### Finding a wanted band gap among crystals that contain rubidium

Among 13 crystals that contain rubidium, one is sought whose band gap equals 8.331 eV within 0.300 eV. Each candidate is calculated in turn with G0W0@PBE in ABINIT 10.8.3. The crystal structures were relaxed beforehand with a different method, PBE. The table lists each candidate together with its mean atomic mass, which is already known.

| candidate | structure | mean atomic mass (u) |
|---|---|---|
| RbCl | rock salt | 60 |
| RbGeI3 | cubic perovskite | 108 |
| RbI | rock salt | 106 |
| RbBa2PCl2 | P-6m2 | 77 |
| RbKIBr | P4/mmm | 83 |
| RbF | P6_3/mmc | 52 |
| CsRbICl | P4mm | 95 |
| RbF | rock salt | 52 |
| RbAu | CsCl type | 141 |
| RbF | zinc blende | 52 |
| RbPb2PBr2 | P-6m2 | 115 |
| Rb2Mg2BiSb | P4mm | 92 |
| Rb2LiAu3 | P-3m1 | 128 |

Earlier results for crystals that contain rubidium show that those with a higher mean atomic mass mostly have a smaller band gap. This guides the choice of candidates.

The calculation for RbKIBr, the first candidate, gives 6.234 eV. This is too low, so the next candidate should have a lower mean atomic mass: RbCl, with 60 u. It gives 7.730 eV. The result lies below the target, so the search turns to RbF (P6_3/mmc), whose mean atomic mass of 52 u is lower. Its calculated value is 8.226 eV. The target is reached with RbF (P6_3/mmc), at 8.226 eV. In total, three runs were needed.